Which crystal has a work function of 4.208 eV, within 0.040 eV? There are 11 films with (11-20) faces that contain silver to choose from. We calculate the work function for one at a time, with PBEsol in VASP.

Each candidate's mean nearest-neighbour distance is known from earlier calculations and is shown in the table.

```
candidate        crystal structure                    film  mean nearest-neighbour distance (Å)
Ag2O(11-20)              CdI2 type                   4.6 Å                                2.238
InAgSn(11-20)                 P3m1                   8.4 Å                                2.832
Al3CuAg(11-20)                P3m1                   6.3 Å                                2.537
CoAg(11-20)                   R-3m                   5.3 Å                                2.429
BaAgF6(11-20)                 R-3m                  11.3 Å                                2.076
Ag2PdSn(11-20)                P3m1                   9.2 Å                                2.684
Ag2F(11-20)              CdI2 type                   7.4 Å                                2.412
Al3Cu2Ag(11-20)                  –  8 Å, Ag at the surface                                2.584
CdAg(11-20)                WC type                   6.0 Å                                2.803
AgAu(11-20)                   R-3m                   5.7 Å                                2.750
Ag6Au(11-20)                   R-3                  11.4 Å                                2.796
```

What do earlier results tell us? For films with (11-20) faces that contain silver, the work function is mostly smaller when the mean nearest-neighbour distance is larger. We pick candidates with this in mind. The first candidate is CoAg(11-20). Its work function comes out as 4.368 eV. The value exceeds the target. Next is Al3CuAg(11-20), with a larger mean nearest-neighbour distance, namely 2.537 Å. The calculation gives 4.523 eV. For Al3CuAg(11-20) the value moved the wrong way. The rule of thumb fails here. The mean nearest-neighbour distance alone does not decide the result. We continue. We are too high. A crystal with a larger mean nearest-neighbour distance should help. Ag2PdSn(11-20) has 2.684 Å and gives 4.371 eV. Too high. We move to a larger mean nearest-neighbour distance and choose AgAu(11-20) (2.750 Å). This gives 4.582 eV. The value for AgAu(11-20) went away from the target. The mean nearest-neighbour distance is clearly not the only factor. The search continues. We are too high. A crystal with a larger mean nearest-neighbour distance should help. InAgSn(11-20) has 2.832 Å and gives 4.179 eV. This is the crystal sought. We found it after five runs.